Minimum direct gap of MoSe2 (P6_3/mmc) as a function of biaxial strain in the (0001) plane

Search over biaxial strain in the (0001) plane for MoSe2 (P6_3/mmc). Target minimum direct gap: 1.31 eV ± 0.02 eV. Method PBE+D3(BJ), program VASP. The grid of settings is fixed at -1.5, 0, +1.5 and +3 %, so every run has to use one of these.

Run 1: 0 %, result 1.46 eV. Result too high, direction unknown. At +3 %: 1.19 eV. Straight-line estimate: +1.7 %. Next run at +1.5 %, the nearest available, returns 1.32 eV. Close enough to the target of 1.31 eV. Search finished.